Density of Al2Ga2AsN3 (P3m1) as a function of strain along [11-20] under uniaxial stress

At what strain along [11-20] under uniaxial stress does the density of Al2Ga2AsN3 (P3m1) reach 4.688 g/cm³, within 0.005 g/cm³? Calculations with PBE in VASP 6.6.1 answer this. Only a limited set of settings is available. It consists of -2, -1, 0, +1 and +2 %.

At 0 %, the first run gives 4.740 g/cm³.

Our value is too high. Because stretching a crystal usually lowers its density, the search moves toward +1 %. That run gives 4.713 g/cm³.

A straight line through the last two runs reaches the target near +1.9 %. The closest available setting is +2 %. It gives 4.688 g/cm³.

This is within the tolerance. The search ends.